The share of Mg replaced by Cd that brings the band gap of MgO (rock salt) to 1.101 eV ± 0.200 eV is sought, using r2SCAN in GPAW 26.7.0. The answer must come from runs at 0, 25, 50 and 75 %, since these are the only settings that can be computed.

The search begins at 0 %, with a result of 5.794 eV. The first run already used a setting at the end of the range, and its value came out too high. That leaves only the settings on one side of it, so the next run uses 25 %. It gives 1.825 eV.

The step moved toward the target but fell short, so 75 % is next: 0.437 eV. From a straight line through the last two points, the target lies near 51 %. At 50 %, the nearest setting, the result is 1.004 eV. This is close enough to 1.101 eV. The search is complete.